This study identifies, by calculation, the share of Ni replaced by Zn required for the mean nearest-neighbour distance of TiNi4SiO8 (F-43m) to equal 1.847 Å within 0.001 Å. All runs use CHGNet 0.3.0 as implemented in the chgnet package. The settings considered here are limited to 0, 25, 50, 75 and 100 %.

A first run is performed at 75 % and gives 1.853 Å.

The value so far is above the target. To establish the direction of change, a second run is made at 25 %, returning 1.847 Å.

As this matches 1.847 Å within the tolerance, the procedure is complete after two runs.